### Finding the strain along [1-100] under uniaxial stress at which LiNbS3 (R-3) reaches a target band gap

The goal is a band gap of 0.765 eV for LiNbS3 (R-3), within 0.006 eV, by adjusting the strain along [1-100] under uniaxial stress. The runs below were done with PBEsol in VASP 6.6.1. Only the following settings can be run: -1.5, -0.75, 0, +0.75 and +1.5 %.

A first run at 0 % comes out at 0.875 eV.

Since the result is too high and a single run cannot tell the direction, I checked −1.5 % as well. The result there is 0.767 eV.

That counts as a match for the target, and the search is finished after two runs.